## Searching over biaxial strain in the (010) plane for a target mean nearest-neighbour distance in ZrTi3O8 (P2/m)

Here we search for one setting. What biaxial strain in the (010) plane brings the mean nearest-neighbour distance of ZrTi3O8 (P2/m) to 1.934 Å? We accept any result within 0.003 Å. The runs use LAMMPS with rigid-ion Morse. The answer must come from the settings we can actually run. Those are -3, -2, -1 and 0 %, and only those.

First try: 0 %. This gives 1.953 Å. So far the value is too high. Since stretching a crystal usually moves its atoms apart, the search moves to −2 %. That run gives 1.917 Å. Draw a straight line through the last two runs. It reaches the target at about −1.1 %. The nearest available setting is −1 %. It gives 1.934 Å. That meets the tolerance. No further runs are needed.

For reference, the next table repeats each run from the text above, in the sequence in which the runs were carried out.

```
strain (%),mean nearest-neighbour distance (Å)
0,1.953
-2,1.917
-1,1.934
```